# Matching a target band gap within a set of crystals that contain gallium

This search asks which of 13 crystals that contain gallium reaches a band gap of 1.0 eV, with a tolerance of 0.1 eV. The calculations use PBE in SIESTA and treat the candidates one by one. For these calculations we started from crystal structures that had been relaxed with PBEsol.

Before calculating anything, we collect the known mean atomic mass of every candidate in a table.

```json
[
  {"candidate": "Ga4As3P", "structure": "Amm2", "mean atomic mass (u)": 66.8},
  {"candidate": "MnGa2O4", "structure": "spinel", "mean atomic mass (u)": 36.9},
  {"candidate": "Sc6GaN7", "structure": "C2/m", "mean atomic mass (u)": 31.3},
  {"candidate": "GaNi4CuSe8", "structure": "F-43m", "mean atomic mass (u)": 71.4},
  {"candidate": "Ga3InSbAs2P", "structure": "Pmm2", "mean atomic mass (u)": 78.3},
  {"candidate": "GaSb3P4", "structure": "Cm", "mean atomic mass (u)": 69.9},
  {"candidate": "GaAlN2", "structure": "P2/m", "mean atomic mass (u)": 31.2},
  {"candidate": "Ga2InP3", "structure": "P3m1", "mean atomic mass (u)": 57.9},
  {"candidate": "AlGaO3", "structure": "R32", "mean atomic mass (u)": 28.9},
  {"candidate": "GaAlP2", "structure": "P3m1", "mean atomic mass (u)": 39.7},
  {"candidate": "LaMnGa2", "structure": "P4/mmm", "mean atomic mass (u)": 83.3},
  {"candidate": "ScTiGa2O6", "structure": "R3", "mean atomic mass (u)": 32.8},
  {"candidate": "AlGaIn2As4", "structure": "Pmm2", "mean atomic mass (u)": 78.3}
]
```

Earlier results for crystals that contain gallium show that those with a higher mean atomic mass mostly have a smaller band gap, and we can use this to guide our choice.

The first candidate is GaNi4CuSe8, and the calculation gives a band gap of 0.0 eV.

Since the result is too low, the next candidate should have a lower mean atomic mass. Ga2InP3, at 57.9 u, gives 1.1 eV.

With this result we have found the crystal we were after, and no further calculations are needed. In total, the search for 1.0 eV took two runs.